At which biaxial strain in the (0001) plane does the mean nearest-neighbour distance of GaInSeS (R3m) reach 2.515 Å, within 0.002 Å? Calculations with PBE+D3 in CP2K 2026.2 answer this. Keep in mind that the crystal can be computed at -1.6, -0.8, 0, +0.8 and +1.6 % only.

At -1.6 %, the first calculation gives 2.502 Å. It is known that stretching a crystal usually moves its atoms apart. Since the value so far is too low, this points the search toward 0 %, and that setting gives 2.518 Å. Between -1.6 % and 0 % the value passes the target, so -0.8 % is chosen next. The result is 2.510 Å. The search ends without a match. The results for -0.8 % and 0 %, which sit next to each other among the available settings, lie on either side of 2.515 Å, and neither is within the tolerance. The best of them is 0 % with 2.518 Å. A straight line between them meets the target near -0.30 %.